Finding the strain along [1-100] under uniaxial stress at which CoAg (WC type) reaches a target mean nearest-neighbour distance

The question: at which strain along [1-100] under uniaxial stress does the mean nearest-neighbour distance of CoAg (WC type) reach 2.6300 Å, within 0.0030 Å? We answer it with PBEsol calculations in VASP. Runs are possible only at -3.6, -2.4, -1.2 and 0 %.

The first run is at -3.6 %. It gives 2.6132 Å.
We try -2.4 % next, because the value is too low and stretching a crystal usually moves its atoms apart. The run gives 2.6305 Å.
Close enough. The search stops after two runs.
An exact value of 2.6300 Å would need about -2.43 %, by interpolation between the runs.